The aim here is to find the biaxial strain in the (111) plane at which NaBr (rock salt) has a volume per atom of 26.774 Å³, to within 0.050 Å³. The runs were done with PET-MAD-S 1.6 in UPET. Bear in mind that we can only look at -1.5, -0.75, 0, +0.75 and +1.5 %, since those are the settings for which runs can be done here.

Starting from 0 %, the first result is 26.325 Å³.

The value so far is too low. Since stretching a crystal usually gives it more volume, the next setting to try is +1.5 %, which gives 26.784 Å³. That meets the target within the tolerance, which ends the search after two runs.